Target minimum direct gap for BN (wurtzite): search over biaxial strain in the (0001) plane

This search targets a minimum direct gap of 8.16 eV, within 0.01 eV, for BN (wurtzite), varying the biaxial strain in the (0001) plane. All runs use PBE+D3 in Quantum ESPRESSO. Structural relaxation preceded these calculations and was carried out with PBE. Runs can be performed at 0, +0.5, +1 and +1.5 %, and at no other setting.

The first run, at 0 %, gives 8.24 eV. The first run used the extreme setting at one end of the available range, and its value was already too high. Only settings on one side of it could therefore bring the value down, and the next run used +1 %, which gave 8.08 eV.

A straight line through the last two runs reaches the target at about +0.50 %. The nearest available setting is +0.5 %, which gives 8.16 eV. This is within the tolerance, and the search was stopped after three runs.